**Search over biaxial strain in the (100) plane for the mean nearest-neighbour distance of GaCuSe2 (I-42d)**

The aim was a mean nearest-neighbour distance of 2.442 Å for GaCuSe2 (I-42d), with a tolerance of 0.001 Å, reached by varying the biaxial strain in the (100) plane. All runs were done in UPET 0.3.1 at the PET-OMat-S level. Runs were available for -0.5, 0, +0.5 and +1 %, and only for these.

Starting at 0 %, the calculation returned 2.439 Å. +1 % was run next and gave 2.446 Å. It lay on the side indicated by physics, since stretching a crystal usually moves its atoms apart and the value so far had been too low. From the last two runs, a linear estimate placed the target near +0.43 %. Since +0.5 % was the closest available setting, it was used, giving 2.442 Å. Since this met the target within the tolerance, the search was complete after three runs.